Search over pressure for the lattice parameter b of YMgScO4 (Aem2)

This search looks for the pressure at which the lattice parameter b of YMgScO4 (Aem2) comes to 5.322 Å, to within 0.010 Å. r2SCAN calculations, run in the unnamed plane-wave code. The available settings are 0, 3, 6 and 12 GPa, and no others can be run.

First run at 0 GPa gives 5.385 Å. As pressure usually shortens the lattice parameters, a value that is too high calls for a step toward 6 GPa. That run gives 5.260 Å. The last two runs put the target at about 3.0 GPa on a straight line. The closest setting, 3 GPa, gives 5.317 Å. The target is met within tolerance after three runs. No further runs.